Calculations with PBEsol in ABINIT are run on one candidate at a time to find which of 11 crystals that contain lithium has a formation energy of −1.0519 eV/atom, within 0.0600 eV/atom. Earlier calculations give the volume per atom of each candidate, and these values are listed in the following table.

```
candidate                 volume per atom (Å³)
LiWO3 (cubic perovskite)                 11.45
Li4I3Cl (Pm-3m)                          23.80
LiHfTiBiO6 (R3)                          12.08
LiCuCl2 (Pmn2_1)                         19.28
Li3VS4 (P-43m)                           25.67
Li2SnTeO6 (R3)                           10.48
LiAu (R-3m)                              15.35
Li2H4BrClO2 (P2_1/m)                     11.55
Li2ZrMoO6 (R3)                           11.14
Na2LiN3O6 (Imm2)                         12.26
Li2HfTeO6 (R3)                           10.63
```

In earlier results for crystals that contain lithium, a higher formation energy mostly appears together with a larger volume per atom, and the search used this relation to decide which candidates to calculate.

The search starts with Li2HfTeO6, whose formation energy comes out at −2.1724 eV/atom. The result is too low. A crystal with a larger volume per atom is chosen next, namely LiCuCl2, with 19.28 Å³, and the calculation gives −1.1433 eV/atom. To bring the value up, the search turns to Li4I3Cl, which has a larger volume per atom of 23.80 Å³. Its result is −1.4635 eV/atom. The result for Li4I3Cl moved away from the target, against the rule of thumb, which shows that the volume per atom is not all that matters. The search continues from here. Since the value lies below the target, the search moves to a larger volume per atom and takes Li3VS4 (25.67 Å³), which yields −1.0883 eV/atom. The target is met by Li3VS4, with −1.0883 eV/atom. This took four runs in all.